### Protocol: setting the mean nearest-neighbour distance of Ca3Ga8 (Immm) through the biaxial strain in the (001) plane

The question here is which biaxial strain in the (001) plane gives Ca3Ga8 (Immm) a mean nearest-neighbour distance of 2.678 Å, to within 0.002 Å. Calculations with r2SCAN, run in the unnamed code, are used to answer it. The possible settings for a run are limited to -1, 0, +1 and +2 %, so the answer has to be found among these values.

We begin at +1 %, which yields 2.701 Å. The value so far is too high. Since stretching a crystal usually moves its atoms apart, the next run moves to 0 %, which gives 2.690 Å. Assuming a straight-line dependence through the last two runs, the target would be met at about -1.1 %. At -1 %, the nearest available setting, the result is 2.678 Å. The result lies close enough to the target of 2.678 Å, and the search stops after three runs.